**Determination of the strain along [100] under uniaxial stress at which WSi2 (I4/mmm) attains a target density**

The strain along [100] under uniaxial stress at which the density of WSi2 (I4/mmm) reaches 9.922 g/cm³, within 0.007 g/cm³, was sought by calculations at the rSCAN level with VASP 6.6.1. For this search, computations are limited to the settings -2.25, -1.5, -0.75 and 0 %.

The starting point was -1.5 %, for which 10.013 g/cm³ was found.

A value that is too high has been obtained up to this point. Since stretching a crystal usually lowers its density, the setting 0 % is selected next, and the result is 9.921 g/cm³.

The tolerance is met, and the search is concluded with two runs in total.

By interpolation between the runs, exactly 9.922 g/cm³ would be reached at about -0.016 %.